Which of the crystals that contain indium meets a target volume per atom

Here the question is which of 9 crystals that contain indium reaches a volume per atom of 17.189 Å³, within 0.600 Å³. We answer it by calculating one candidate after another with MACE-MPA-0 in MACE. The following table gives the known mean atomic mass of all candidates.

\begin{tabular}{lr}
\hline
candidate & mean atomic mass (u) \\
\hline
InTlSe2 (I4/mcm) & 119 \\
AlGa2In2Sb5 (Cm) & 100 \\
Zr2InN (P6\_3/mmc) & 78 \\
Sr2InPd2 (C2/c) & 101 \\
AlIn3N4 (Pmc2\_1) & 53 \\
InAuSb2 (P-4m2) & 139 \\
GaIn2Sb3 (Cm) & 111 \\
InSb (CsCl type) & 118 \\
In2NiCuAg4 (Pmm2) & 98 \\
\hline
\end{tabular}

The search draws on a trend among crystals that contain indium: in earlier results, those with a higher mean atomic mass mostly show a larger volume per atom.

First in line is Sr2InPd2, with a calculated volume per atom of 26.484 Å³. To bring the result down, the next candidate is Zr2InN, whose mean atomic mass of 78 u is lower. It gives 17.546 Å³. This crystal is the one the search looks for, so the search ends.